Search over share of As replaced by P for the volume per atom of Al2SbAs (P3m1)

Looking for the share of As replaced by P that gives Al2SbAs (P3m1) a volume per atom of 25.219 Å³ (within 0.100 Å³). Using PBEsol in VASP. The available settings are 0, 33.3, 66.7 and 100 %. Nothing in between can be run.

At 33.3 % the value is 25.522 Å³.

Too high. One run does not show which way to go. Second run at 0 %: 26.010 Å³.

From a straight line through the last two results: about 54 %. Nearest setting, 66.7 %, gives 25.045 Å³.

The search ends here. The results for 33.3 % and 66.7 % bracket 25.219 Å³, but both miss the tolerance. 66.7 % comes closest with 25.045 Å³. A line through the two results hits 25.219 Å³ near 55 %.